The formation energy of LaPb3 (Cu3Au type) is to be brought to -0.59 eV/atom, within 0.02 eV/atom, by adjusting the share of Pb replaced by Pd. Each run is a PET-OMAD-S calculation in UPET. Runs can be performed only at 0, 33.3, 66.7 and 100 %.

At 0 %, the starting point, the result is -0.37 eV/atom.
At the extreme setting used first, the value was too high. This leaves only the settings on one side to be tried. The run at 66.7 % gives -0.58 eV/atom.
The result meets the target within the tolerance, and the search stops here, after two runs.